Among 11 crystals that contain gallium, one with an effective hole mass of 0.6 mₑ, within 0.1 mₑ, is to be found. Candidates are calculated one at a time with RPBE in GPAW. The crystal structures had been relaxed with a different method, PBEsol, before these calculations. Earlier calculations give the following values of minimum direct gap for the candidates.

```
candidate,minimum direct gap (eV)
Ga2InAsP2 (P3m1),0.872
ScGaO3 (P6_3/mmc),3.140
LuGa3O6 (Cm),2.440
Ga2Se3 (P6_122),1.332
ScGaSb2 (P3m1),0.616
GaInTeS (Pmn2_1),1.115
AlGa2N3 (P6_3mc),2.661
AlGaInP3 (P3m1),1.283
GaBiO3 (P6_3/mmc),1.879
Ga3InO6 (Cm),2.092
AlGa3In2N6 (P31m),1.364
```

Previous results for crystals that contain gallium indicate that a larger minimum direct gap mostly comes with a larger effective hole mass. Candidates were chosen with this in mind.

The search starts with Ga2InAsP2, for which an effective hole mass of 0.2 mₑ is obtained.

Since the last value falls short of the target, a candidate with a larger minimum direct gap is chosen. AlGaInP3 (1.283 eV) gives 0.3 mₑ.

A straight line through the last two points meets the target at a minimum direct gap of about 2.516 eV. LuGa3O6 is taken as nearest, at 2.440 eV, and gives 1.1 mₑ.

Linear estimate: a minimum direct gap of about 1.717 eV. Nearest remaining candidate: GaBiO3, at 1.879 eV. Result: 1.3 mₑ.

Against the rule of thumb, GaBiO3 moved the result away from the target. Clearly the minimum direct gap is not the only factor, and the search goes on. Since the last value exceeds the target, a candidate with a smaller minimum direct gap is chosen. Ga2Se3 (1.332 eV) gives 0.6 mₑ.

With this, a crystal matching the target of 0.6 mₑ is identified. The search ends here.